A survey of crystals that contain neodymium for a target formation energy

Which of 9 crystals that contain neodymium attains a formation energy of -1.680 eV/atom, within a tolerance of 0.090 eV/atom? Candidates are calculated in turn, at the SevenNet-0 level in SevenNet.

Each candidate's mean atomic mass is known from the outset and appears in the table that follows.

| candidate | mean atomic mass (u) |
|---|---|
| NdAgO2 (I4_1/amd) | 71 |
| Nd2TeS2 (P-3m1) | 96 |
| NdSiO (R-3m) | 63 |
| NdCdPd (P-62m) | 121 |
| Ba2NdNbO6 (C2/m) | 61 |
| NdAuPb (P-3m1) | 183 |
| NdCuO3 (cubic perovskite) | 51 |
| CsNdTi2O6 (P4/mmm) | 47 |
| NdAuPb (P6_3/mmc) | 183 |

In earlier results for crystals that contain neodymium, the mean atomic masses and formation energies have mostly risen together, a higher mean atomic mass usually meaning a higher formation energy. The selection follows this pattern.

First in line is NdAuPb (P-3m1), with a calculated formation energy of -0.519 eV/atom.

This is too high, so a crystal with a lower mean atomic mass is taken next: Nd2TeS2, whose mean atomic mass is 96 u. It gives -1.899 eV/atom.

On a linear estimate from the last two results, the target corresponds to a mean atomic mass of roughly 110 u. The closest remaining candidate is NdCdPd, at 121 u, which yields -0.676 eV/atom.

No crystal meeting the target of -1.680 eV/atom was found. On the basis of the results and of the rule by which candidates were chosen, its mean atomic mass ought to lie between 96 u and 121 u. None of the untried candidates falls there, and the closest result, that of Nd2TeS2, was -1.899 eV/atom.